This search covers 12 crystals that contain tellurium. We seek a density of 6.1 g/cm³ within 0.1 g/cm³. Each candidate is calculated in turn with r2SCAN in the unnamed code.

For each candidate, the known mean atomic mass is given below.

| candidate | structure | mean atomic mass (u) |
|---|---|---|
| HfTe2 | Fd-3m | 144.6 |
| CdHg3Te4 | P-43m | 153.1 |
| Zn4Hg2Te3Se3 | P3m1 | 106.9 |
| K2TiTeO6 | Amm2 | 35.0 |
| CaTi2PbTeO5 | Amm2 | 55.1 |
| ZnCd3HgTe5 | Cm | 124.1 |
| Zn3Be2Te3Se2 | R3m | 75.5 |
| CdHgTeSe | P3m1 | 129.9 |
| Mg4TeSe2S | P3m1 | 51.9 |
| Sn6Te5Se | C2/m | 119.1 |
| CaTe | NiAs type | 83.8 |
| YTe | WC type | 108.3 |

Earlier results for crystals that contain tellurium show that a higher mean atomic mass mostly goes with a higher density. This guides the choice.

First, Sn6Te5Se: the density is 6.3 g/cm³. Too high, so a crystal with a lower mean atomic mass is tried: YTe, at 108.3 u, which gives 6.1 g/cm³. It meets the target within the tolerance. The search ends after two runs.